Finding the biaxial strain in the (001) plane for a target volume per atom in Ni2Cu3 (C2/m)

We look for the biaxial strain in the (001) plane at which Ni2Cu3 (C2/m) has a volume per atom of 10.85 Å³. A deviation of up to 0.02 Å³ is accepted. The calculations use r2SCAN in VASP 6.6.1. Runs can be carried out at -4.5, -3, -1.5 and 0 % and at no other settings.

We begin with a run at 0 %. This gives 11.00 Å³. At this point the value is too high. The relevant fact is that stretching a crystal usually gives it more volume. This points to -1.5 % as the next setting. The run gives 10.85 Å³. The result lies within the tolerance. The search took two runs in total.